Finding the thickness of a film with (110) faces that brings CdTe (zinc blende) to a chosen electron affinity

This search asks which thickness of a film with (110) faces gives CdTe (zinc blende) an electron affinity of 3.886 eV, to within 0.030 eV. Each step is a revPBE calculation in Quantum ESPRESSO. The atomic positions and cell shapes are relaxed beforehand with PBE. Each candidate setting must come from this list: 4.7, 7, 9.3 and 11.7 Å.

At 7 Å, the calculation returns 3.681 eV. Too low. To find the direction, we add a run at 4.7 Å and obtain 3.340 eV. The result moved away from the target, so we go the other way, to 9.3 Å, which returns 3.796 eV. The change moved the result toward the target but not all the way. A run at 11.7 Å gives 3.890 eV. This result lies close enough to the target of 3.886 eV, and the search ends after four runs.